# Effective electron mass across crystals that contain germanium

Among 10 crystals that contain germanium, I searched for one with an effective electron mass of 0.160 mₑ, within 0.010 mₑ. The calculations used PBE in CP2K, one candidate per run. I took structures that had already been relaxed with r2SCAN. Each candidate's band gap is known from earlier calculations, as follows:

```
candidate             band gap (eV)
HfSiGe2Sn4O16 (Fmmm)           1.28
Zn4SiGeO8 (P3m1)               1.95
Mg2GeSnO6 (Cc)                 2.22
In2SiGeO7 (Cm)                 2.46
ZnGeO2 (R-3m)                  0.45
SiGeO4 (Fmmm)                  4.09
Ge2SnO6 (C222)                 2.68
Mg2HfGeO6 (R3)                 4.08
SiGeSnS6 (Cc)                  1.78
GeSn5N8 (Pm)                   0.45
```

Earlier results tell us something about crystals that contain germanium. When the band gap is larger, the effective electron mass is mostly larger too. I relied on that.

I started with In2SiGeO7, which gives 0.299 mₑ.

Too high, so I picked HfSiGe2Sn4O16, whose band gap is smaller at 1.28 eV. Its result is 0.231 mₑ.

The value is too high. Next came ZnGeO2, with a smaller band gap of 0.45 eV. That gives 0.165 mₑ.

So this is the crystal that meets 0.160 mₑ.